Target: a minimum direct gap of 1.01 eV for Ca3BN3 (P4/mmm), to within 0.01 eV, by varying the thickness of a film with (110) faces. Calculations were done with optB88-vdW in SIESTA 5.4.2. All structures were relaxed with PBE before these calculations. The settings open to us are limited to 5.1, 7.6, 10.1 and 12.6 Å.

At 12.6 Å the result is 0.85 eV.

The opening run used the end setting and fell short. Only one side of the range is left to try, so the next run uses 7.6 Å, giving 1.01 eV. That meets the tolerance, and the search finishes after two runs.